This search fixes the pressure for which Al3BN4 (Pm) reaches a mean nearest-neighbour distance of 1.725 Å, give or take 0.001 Å. Calculations: PET-OMat-S+D3(BJ), UPET. We can run the calculations only at 0, 2, 4, 6 and 8 GPa.

At 0 GPa the calculation returns 1.729 Å. So far the value is too high, and pressure usually brings the atoms closer together. This points to 4 GPa as the next setting. It gives 1.720 Å. We fit a straight line to the last two runs, which hits the target near 1.8 GPa. The run at 2 GPa, closest to that, gives 1.725 Å. That lies close enough to 1.725 Å, and the search ends after three runs.